## Crystals of four elements: looking for a chosen formation energy

Here the task is to find, among 12 crystals of four elements, a crystal whose formation energy is -2.6731 eV/atom, with a tolerance of 0.1000 eV/atom. Each candidate is calculated separately with r2SCAN, running the unnamed code. I start from the mean nearest-neighbour distance of the candidates, which is known from earlier calculations:

| candidate | mean nearest-neighbour distance (Å) |
|---|---|
| LiIn2CuS4 (I-4) | 2.37 |
| InAgTeSe (P1) | 2.79 |
| ZrSi3Ge2O12 (P1) | 1.66 |
| In4PIO4 (C2/m) | 2.26 |
| Ca3Ag3AsP2 (P-62c) | 2.77 |
| TaW2CN2 (P-6m2) | 2.20 |
| BaNaZr2O6 (P4/mmm) | 2.26 |
| TiIr2WO8 (Immm) | 1.95 |
| Ni2CuAu3Sn2 (Amm2) | 2.59 |
| La2GaAg3O6 (C2/m) | 2.10 |
| Ba2ZrPbO6 (Fm-3m) | 2.27 |
| Zn2Cd2TeS3 (P3m1) | 2.46 |

For crystals of four elements, I know from earlier results that the formation energy mostly rises with the mean nearest-neighbour distance. Where I need a higher formation energy, I pick a candidate whose mean nearest-neighbour distance is larger.

1. Starting with InAgTeSe, I get -0.3532 eV/atom.
2. Since the value lies above the target, I choose a crystal with a smaller mean nearest-neighbour distance. This is La2GaAg3O6 (2.10 Å), which gives -1.9559 eV/atom.
3. A linear estimate from the last two runs gives a mean nearest-neighbour distance of about 1.79 Å. The closest candidate still available is ZrSi3Ge2O12, at 1.66 Å, and it comes out at -2.6523 eV/atom.

This is near enough to -2.6731 eV/atom, and I take this crystal as the one sought.